Among 12 films with (110) faces that contain ruthenium, which one reaches a work function of 4.84 eV, to within 0.02 eV? Candidates are calculated one by one with PBEsol in VASP.

The following table shows the mean nearest-neighbour distance of the candidates, as obtained in earlier calculations.

<table>
<tr><th>candidate</th><th>crystal structure</th><th>film</th><th>mean nearest-neighbour distance (Å)</th></tr>
<tr><td>ZnCoRuGe(110)</td><td>F-43m</td><td>4.1 Å</td><td>2.481</td></tr>
<tr><td>Al3CuRu(110)</td><td>I4mm</td><td>4.4 Å</td><td>2.558</td></tr>
<tr><td>Al4CoPtRu2(110)</td><td>P4/mmm</td><td>4.2 Å</td><td>2.484</td></tr>
<tr><td>AgRu3(110)</td><td>P4/mmm</td><td>7.6 Å</td><td>2.578</td></tr>
<tr><td>NiRu(110)</td><td>P4/mmm</td><td>9.1 Å</td><td>2.497</td></tr>
<tr><td>IrRu2Ge(110)</td><td>–</td><td>8 Å, Ge at the surface</td><td>2.655</td></tr>
<tr><td>FeCo2Ru(110)</td><td>–</td><td>8 Å, Ru at the surface</td><td>2.389</td></tr>
<tr><td>HfRu(110)</td><td>–</td><td>11 Å, Hf at the surface</td><td>2.717</td></tr>
<tr><td>NiRuSi2(110)</td><td>P4/mmm</td><td>4.1 Å</td><td>2.402</td></tr>
<tr><td>NiPt2RuSi4(110)</td><td>–</td><td>9 Å, Ru at the surface</td><td>2.355</td></tr>
<tr><td>Hf3Ga2Ru5(110)</td><td>–</td><td>11 Å, Ga at the surface</td><td>2.643</td></tr>
<tr><td>AlRu(110)</td><td>CsCl type</td><td>6.3 Å</td><td>2.556</td></tr>
</table>

For films with (110) faces that contain ruthenium, earlier results suggest that a larger mean nearest-neighbour distance mostly goes with a smaller work function, and the choice of candidates follows this. I start with Hf3Ga2Ru5(110), which gives 4.58 eV. The result is below the target. I turn to a crystal with a smaller mean nearest-neighbour distance, Al4CoPtRu2(110) (2.484 Å), which gives 4.84 eV. This is the crystal that was looked for, so the search ends here.